Finding the biaxial strain in the (001) plane that gives HfO2 (Pnma) a chosen minimum direct gap

The goal is to find the biaxial strain in the (001) plane that gives HfO2 (Pnma) a minimum direct gap of 5.05 eV, within 0.01 eV. Calculations with HSE06 in the unnamed code are used for this. We were limited to runs at -2.4, -1.2, 0, +1.2 and +2.4 %.

The first run, at 0 %, gives 5.01 eV. The result is below the target. With only one run, the direction is not yet known. A second run at -2.4 % gives 4.95 eV. The last two runs define a straight line. This line reaches the target at roughly +1.6 %. The run at the nearest setting, +1.2 %, gives 5.05 eV. The result matches 5.05 eV within the tolerance. So the search stops after three runs.

The table below lists all runs described above, in the order they were made.

```
strain (%)  minimum direct gap (eV)
0                              5.01
-2.4                           4.95
1.2                            5.05
```